The task is to find the number of layers that brings the minimum direct gap of LiBiBr2Cl2 (Cmmm) to 3.12 eV within 0.02 eV. I use PBE+D3(BJ) in the unnamed plane-wave code for each run. Only the following settings can be computed: 1, 2, 3 and 5 layers.

The first run, at 5 layers, gives 2.90 eV. Starting from the extreme setting gave a value that is too low, so I move inward to 3 layers. The result is 2.91 eV.

Still not far enough. I move on to 2 layers and obtain 3.11 eV. I am now within the tolerance of the target and stop after three runs.

For reference, here are all the runs described above, in the order they were carried out.

```
layers,minimum direct gap (eV)
5,2.90
3,2.91
2,3.11
```